To see where the volume per atom of BiSbTe3 (R3m) comes to 33.864 Å³ within 0.020 Å³, I varied the strain along [11-20] under uniaxial stress and calculated each case with PET-MAD-S 1.6+D3(BJ) in UPET. The settings available to me are -0.75, 0, +0.75 and +1.5 %, and nothing in between.

The first calculation was at 0 %. It came out at 33.911 Å³.

The value so far was too high. Since stretching a crystal usually gives it more volume, I knew which side to go to, and the next run at -0.75 % gave 33.826 Å³. I could not find a setting within the tolerance. The target, 33.864 Å³, lies between what I got for -0.75 % and for 0 %, which are next to each other in the list. -0.75 % is closer, with 33.826 Å³, and linear interpolation suggests the target would be reached near -0.41 %.